Which biaxial strain in the (001) plane gives Al2AsP (P-4m2) a density of 2.99 g/cm³, to within 0.01 g/cm³? We find out by calculating with optB86b-vdW in VASP. We can only run calculations at -2.4, -1.2, 0, +1.2 and +2.4 %, so those are the settings we have to work with.

We begin with 0 %, which gives 3.03 g/cm³. Right now we are too high. Here the physics helps: stretching a crystal usually lowers its density. That points us to +1.2 %, which gives 2.99 g/cm³. That is within the tolerance, so we stop here after two runs.